Which of 10 crystals that contain gallium has a phonon-limited hole mobility at 300 K of 168.4 cm²/(V s), within 7.0 cm²/(V s)? Calculations with PBEsol in Quantum ESPRESSO are run for one candidate at a time. The mobility also draws on other calculations: HSE06 bands from VASP, and GGA electron–phonon couplings from Quantum ESPRESSO.

The table below lists the effective hole mass for each candidate. These values come from earlier calculations.

\begin{tabular}{lrr}
\hline
candidate & structure & hole mass (mₑ) \\
\hline
ScAlGaN3 & P3m1 & 0.682 \\
GaAlP2 & P3m1 & 0.322 \\
ScGaN2 & R3m & 0.835 \\
ScAl2GaN4 & R-3m & 0.703 \\
GaInP2 & P-4m2 & 0.160 \\
GaP & wurtzite & 0.257 \\
Ga3AlN4 & P-43m & 0.467 \\
Sc2GaN3 & I4/mmm & 0.342 \\
AlGa2BN4 & P-42m & 0.608 \\
GaAlP2 & P-4m2 & 0.269 \\
\hline
\end{tabular}

Earlier results for crystals that contain gallium show that the effective hole mass and the phonon-limited hole mobility at 300 K mostly move in opposite directions. This trend guides the choice of candidates.

The first candidate is AlGa2BN4. Its phonon-limited hole mobility at 300 K comes out as 74.1 cm²/(V s). The result is below the target. Moving to a smaller effective hole mass leads to GaAlP2 (P3m1), whose effective hole mass is 0.322 mₑ. The calculation gives 165.0 cm²/(V s). This is the crystal that was looked for. No further candidate needs to be examined.